Searching crystals that contain tin for a target minimum direct gap

Using SIESTA 5.4.2 at the vdW-DF-cx level, we looked for a crystal among 13 crystals that contain tin whose minimum direct gap is 0.69 eV, within 0.06 eV, one calculation at a time. All structures were relaxed with PBE+D3(BJ) before these calculations. For all candidates the mean atomic mass is already available:

```
candidate          mean atomic mass (u)
MgSnO2 (P4mm)                      43.8
Sn2SeS3 (Pm)                       68.8
ZrHfSnS6 (P3m1)                    64.5
Sn4Se3S5 (Pm)                      72.7
TiSn3Se5S3 (P3m1)                  74.6
Sn3Se2S4 (Cm)                      71.4
ZrHfSn2S8 (Pm)                     63.6
ZnSnO2 (P4mm)                      54.0
TiSn2Se3S3 (P3m1)                  68.7
Hf2TiSnS8 (Cm)                     65.0
Sn2SeS3 (P-3m1)                    68.8
Sn5Se3S7 (Cm)                      70.3
CdSnO2 (P4mm)                      65.8
```

The choice is guided by earlier results for crystals that contain tin: in these, a higher mean atomic mass usually comes with a smaller minimum direct gap. We began with CdSnO2, which gives 1.07 eV. The value is too high, so the next candidate, TiSn3Se5S3, has a higher mean atomic mass (74.6 u). It yields 0.40 eV. The last two results, taken on a straight line, point to a mean atomic mass near 70.8 u. Next is Sn5Se3S7, closest at 70.3 u. It gives 0.92 eV. Above the target, hence a higher mean atomic mass: Sn4Se3S5, with 72.7 u, gives 0.91 eV. The search ends without a match. Judging by the results so far and the rule that guided the search, the crystal sought should have a mean atomic mass between 72.7 u and 74.6 u, but none of the untried candidates falls within that range. The closest result was that of Sn4Se3S5, at 0.91 eV.